For TiWC (P3m1), the biaxial strain in the (10-10) plane is sought at which the strain normal to the plane comes to 0.76 %, with a tolerance of 0.20 %. Each run uses SevenNet-0 as implemented in SevenNet. The available runs are restricted to the settings -2, -1, +1 and +2 %.

The search starts at −2 %, where the result is 1.64 %.

The last value was too high. Because a crystal that is stretched in a plane usually gets thinner across it, the search continued at −1 %, where the value is 0.82 %.

At −1 % the result is 0.82 %, which meets the target of 0.76 %. The search took two runs.